Using PBE+D3(BJ) in VASP 6.6.1, we searched for the biaxial strain in the (0001) plane at which the in-plane stress of GaInTeSe (R3m) came to 1.997 GPa, within 0.200 GPa. For this question, the available settings were -3, -1.5, +1.5 and +3 %, and each run used one of these values.

The first setting tried was −3 %, and the result was −2.729 GPa. At this point the value was too low. From physics, more stretching needs more tensile stress. Following this, +1.5 % was run next and gave 1.113 GPa. The last two runs, joined by a straight line, pointed to about +2.5 %. Since the nearest available setting was +3 %, the run was made there. It gave 2.095 GPa. This was within the tolerance of the target, so the search ended.